### Au2P3 (C2/m): shear modulus against share of P replaced by As

Which share of P replaced by As brings the shear modulus of Au2P3 (C2/m) to 26 GPa, within 1 GPa? PET-OMat-S calculations in UPET 0.3.1 give the answer. Settings are limited to 16.7, 66.7, 83.3 and 100 %.

At 16.7 %, the first run gives 29 GPa. Because the first run already sits at the end of the available range and its result is too high, the search continues on the one remaining side with 83.3 %, which yields 20 GPa. Since the results at 16.7 % and 83.3 % bracket the target, 66.7 % is tried next and gives 22 GPa. Between the neighbouring settings 16.7 % and 66.7 % the result crosses the target 26 GPa, yet both miss the tolerance. 16.7 % is the closest, at 29 GPa, and a straight line between the two results meets the target at roughly 38 %.

For reference, here are all runs described above, in the order they were made:

```
share replaced (%),shear modulus (GPa)
16.7,29
83.3,20
66.7,22
```